The target is a density of 7.301 g/cm³ for Zr2Mo3Sn2C3 (P3m1), within 0.030 g/cm³. The corresponding pressure is located by a sequence of PET-OMAD-S calculations in UPET. Runs can be performed at 0, 3, 6 and 12 GPa and at no other settings.

At 0 GPa, the first calculation yields 6.997 g/cm³. The current value is too low. It is known that pressure raises the density. The search therefore moves to 6 GPa, which yields 7.306 g/cm³. This value meets the target of 7.301 g/cm³ within the tolerance, and no further run is needed.